The task is to find which of 10 crystals of space group R-3m has a minimum optical phonon frequency of 91.0 cm⁻¹, within 2.0 cm⁻¹. The minimum optical phonon frequency is calculated for one candidate at a time with PBEsol in VASP. The following table gives the volume per atom for each candidate, as obtained in earlier calculations.

| candidate | volume per atom (Å³) |
|---|---|
| BaSnTe2 | 36.807 |
| KBiS2 | 26.599 |
| SrHgO2 | 20.072 |
| GaHgTe2 | 25.698 |
| MgAg | 18.092 |
| CaHgO2 | 17.155 |
| CsKCl2 | 35.475 |
| Sc2GaInN4 | 11.095 |
| InAgO2 | 14.658 |
| MgHgO2 | 13.333 |

To choose the next candidate, the workflow relies on earlier results for crystals of space group R-3m: in these, a larger volume per atom mostly comes with a lower minimum optical phonon frequency. We start with BaSnTe2, which gives 53.9 cm⁻¹. Too low, so we choose a smaller volume per atom. The next candidate is GaHgTe2 (25.698 Å³), which gives 61.2 cm⁻¹. The result is below the target. We move to a crystal with a smaller volume per atom, InAgO2 at 14.658 Å³, and obtain 84.2 cm⁻¹. Drawing a straight line through the last two results, we expect the target near a volume per atom of 11.394 Å³. The closest remaining candidate is Sc2GaInN4 at 11.095 Å³, which gives 90.9 cm⁻¹. This is the crystal the search was looking for.